### Finding the pressure at which CaSiO3 (cubic perovskite) reaches a given mean nearest-neighbour distance

We wish to determine the pressure for which CaSiO3 (cubic perovskite) has a mean nearest-neighbour distance of 1.9086 Å, allowing a tolerance of 0.0010 Å. Each trial is a calculation with N12, carried out in VASP 6.6.1. The search is restricted to the settings at which runs can be performed, namely 0, 3, 6 and 9 GPa.

Starting at 0 GPa, we obtain 1.9200 Å. As the value found so far is too high and pressure usually brings the atoms closer together, the search continues with 3 GPa. The result at this setting is 1.9122 Å.

Since the last step moved toward the target without reaching it, we continue to 9 GPa, where the result is 1.8979 Å. Between 3 GPa and 9 GPa the target must be crossed. Accordingly we calculate at 6 GPa and find 1.9049 Å. We conclude that the target of 1.9086 Å cannot be met with the available settings. It falls between the results for 3 GPa and 6 GPa, neighbours in the list, and both miss the tolerance. The closest result, 1.9122 Å, belongs to 3 GPa. A linear fit between the two points reaches the target at about 4.5 GPa.